## Finding the share of Na replaced by K at which Na2S (antifluorite) reaches a target mean nearest-neighbour distance

We sought the share of Na replaced by K at which the mean nearest-neighbour distance of Na2S (antifluorite) reaches 3.117 Å, within 0.020 Å, using PET-OMAD-S calculations in UPET. Within this study, runs can be made at 0, 37.5, 62.5, 87.5 and 100 % and at no other setting.

We started at 0 %, which gives 2.818 Å.

62.5 % was tried next, because the first run, made at the end of the range of settings, gave a value that was too low and left candidates on one side only. It gave 3.037 Å.

Linear estimation from the last two results places the target near 85 %, so we ran 87.5 %, which yields 3.111 Å.

The result agrees with the target of 3.117 Å within the tolerance, so the search stopped here.

In the following table, the runs are collected in the order in which they were carried out.

```
share replaced (%)  mean nearest-neighbour distance (Å)
0                                                 2.818
62.5                                              3.037
87.5                                              3.111
```